At which biaxial strain in the (001) plane does SiGe (zinc blende) have a density of 3.90 g/cm³, within 0.01 g/cm³? Calculations with PBE in CP2K provide the answer. The calculations can only be run at the following settings: -2.25, -1.5, -0.75 and 0 %.

Our first run is at 0 %. It gives 3.78 g/cm³. Our current result is too low. We know from physics that stretching a crystal usually lowers its density. This points to -1.5 % as the next setting, and the calculation gives 3.86 g/cm³. Drawing a straight line through the last two results, we expect the target near -2.25 %. We run the closest available setting, -2.25 %, and obtain 3.90 g/cm³. This result is close enough to the target of 3.90 g/cm³, and the search stops after three runs.